## Selection from films with (001) faces by ionisation energy

Which of 15 films with (001) faces has an ionisation energy of 8.37 eV, within 0.20 eV? To answer this, the ionisation energy was calculated for one candidate at a time with PBEsol in Quantum ESPRESSO. From earlier calculations, the mean nearest-neighbour distance is already known for every candidate. These values are collected below.

```
candidate	crystal structure	film	mean nearest-neighbour distance (Å)
YSc4N5(001)	I4/m	9.1 Å	2.194
PbF2(001)	–	8 Å, Pb at the surface	2.350
PdRuSi2(001)	P2_1	4.7 Å	2.411
FeF2(001)	rutile	5.6 Å	1.922
PbSe(001)	rock salt	6.1 Å	2.794
HfTiO4(001)	C2/m	21.7 Å	1.941
CaMgO4(001)	P2_1/c	10.3 Å	1.725
BeO(001)	P4_2/mnm	13.4 Å	1.595
Ti5Se2O8(001)	–	12 Å, Se at the surface	1.993
AgCl(001)	rock salt	10.9 Å	2.693
KSbO2(001)	C2/c	11.5 Å	2.146
AlPO4(001)	P2_1	4.5 Å	1.572
Hf2N2O(001)	C2/c	4.8 Å	1.974
NaVO3(001)	C2/c	8.3 Å	1.819
CsReO4(001)	I4_1/amd	11.0 Å	1.955
```

For films with (001) faces, earlier results indicate that the ionisation energy is mostly lower where the mean nearest-neighbour distance is larger. This relation was used to choose candidates.

The search opens with AgCl(001), whose ionisation energy comes out at 5.45 eV. Since the value is below the target, the next choice is Ti5Se2O8(001), whose mean nearest-neighbour distance is smaller at 1.993 Å. The result is 6.19 eV. Since the value falls short, a candidate with a smaller mean nearest-neighbour distance comes next. That is AlPO4(001) (1.572 Å), which gives 8.27 eV. This crystal is therefore the one sought, and the search ends here.